Searching crystals of two elements for a target estimated Vickers hardness

I look among 12 crystals of two elements for one with an estimated Vickers hardness of 16.77 GPa within 0.50 GPa, calculating each candidate in turn with PET-MAD-S 1.6 in UPET 0.3.1. I list below the mean nearest-neighbour distance of each candidate, as known from earlier calculations.

| candidate | mean nearest-neighbour distance (Å) |
|---|---|
| AlN (zinc blende) | 1.89 |
| Si5Sn (I-4m2) | 2.41 |
| AlSb (zinc blende) | 2.68 |
| Si9Ge5 (Cm) | 2.37 |
| GaN (zinc blende) | 1.95 |
| SiGe (P-6m2) | 2.38 |
| SiSn (wurtzite) | 2.61 |
| Si7Ge (P-43m) | 2.36 |
| Ge4C (I-4m2) | 2.24 |
| AlAs (zinc blende) | 2.46 |
| Si7Sn (I-42m) | 2.39 |
| AlP (zinc blende) | 2.37 |

Among crystals of two elements, those with a larger mean nearest-neighbour distance have mostly shown a lower estimated Vickers hardness in earlier results. I relied on this when selecting candidates. My first calculation is for AlP and gives 7.21 GPa. That is too low, so I take a crystal with a smaller mean nearest-neighbour distance next: AlN, with 1.89 Å. It gives 20.00 GPa. The last two results, joined by a straight line, suggest a mean nearest-neighbour distance of about 2.01 Å. I take GaN (1.95 Å) as the nearest candidate left and get 16.64 GPa. With this result, the search is complete. This is the crystal I was after.